The question is which share of Ge replaced by C brings the volume per atom of Ge (diamond) to 24.01 Å³, within 0.90 Å³. Calculations with PBE in GPAW answer it. The available settings are 0, 25, 50, 75 and 100 %. No others can be run.

Starting at 75 % yields 8.75 Å³. Too low. A probe at 100 % is needed to find the direction. It yields 5.68 Å³.

The last step went the wrong way. The next run is at 25 %, on the other side. It gives 17.57 Å³. Right direction, too small a step. The next setting is 0 %. It yields 23.98 Å³. This matches the target within the tolerance. The search ends here.